The question addressed here is what pressure gives NaYGe2O6 (P4/mmm) a volume per atom of 10.169 Å³, to within 0.040 Å³. Each step is a calculation with PBEsol, carried out in VASP. The available settings are limited to 0, 4, 8 and 16 GPa.

A first calculation at 0 GPa returns 10.386 Å³. The value so far is too high. Since pressure lowers the volume per atom, the next run used 8 GPa, which gave 9.997 Å³. From a linear estimate the target should lie at roughly 4.5 GPa. The run is made at 4 GPa, the closest available setting, and returns 10.180 Å³. As this is close enough to the target of 10.169 Å³, no further runs were needed.

For reference, the runs are summarised below in the order in which they were performed.

```
pressure (GPa),volume per atom (Å³)
0,10.386
8,9.997
4,10.180
```